This search looks for the biaxial strain in the (001) plane that brings the minimum direct gap of Al3SbAs2 (Imm2) to 1.041 eV, with a tolerance of 0.008 eV, using PBEsol calculations run in VASP 6.6.1. The calculations are restricted to the following settings: -2, -1, 0, +1 and +2 %.

Starting at -2 %, we obtain 0.892 eV. Since the value from the first run is too low and that run already used the end of the range, every remaining candidate lies on one side. The next candidate, 0 %, gives 0.975 eV. A straight line through the last two runs reaches the target at about +1.6 %. The nearest available setting is +2 %, which gives 1.059 eV. The values at 0 % and +2 % lie on opposite sides of the target, so +1 % is chosen next. The result is 1.017 eV. No setting among those available is within the tolerance. The results for the neighbouring settings +1 % and +2 % enclose the target of 1.041 eV, and the nearer one is +2 % with 1.059 eV. If the result varies linearly between them, the target corresponds to about +1.6 %.

The table below lists all runs described above, in the order in which they were made.

| strain (%) | minimum direct gap (eV) |
|---|---|
| -2 | 0.892 |
| 0 | 0.975 |
| 2 | 1.059 |
| 1 | 1.017 |